Using r2SCAN+D3(BJ) in the unnamed plane-wave code, we searched for the pressure giving a volume per atom of 24.658 Å³ for HfTeSe (C2/m), to within 0.200 Å³. The available runs covered 0, 2, 4 and 6 GPa and no other settings.

Starting at 0 GPa, we obtained 28.288 Å³. Because pressure lowers the volume per atom, and the value so far was too high, we moved to 2 GPa. It gave 26.610 Å³. Following a straight line through the previous two runs to about 4.3 GPa, we ran at the nearest setting, 4 GPa, and obtained 25.494 Å³. A straight line through the last two runs reached the target at about 5.5 GPa. The nearest available setting was 6 GPa, which gave 24.607 Å³. It was within the tolerance, so the search stopped there.